For BaCdPF (P4/nmm), the biaxial strain in the (001) plane is sought that gives a volume per atom of 21.311 Å³ to within 0.030 Å³. Each setting is evaluated with LDA in VASP. Calculations are available only at 0, +1.5, +3 and +4.5 %, so the question can be answered only for these settings.

At 0 %, the initial calculation yields 20.830 Å³. It is known that stretching a crystal usually gives it more volume. With the current value too low, the search therefore continues at +3 %, where the result is 21.317 Å³. That value is acceptable, and the search is complete. An interpolation between the calculated points places exactly 21.311 Å³ at about +2.96 %.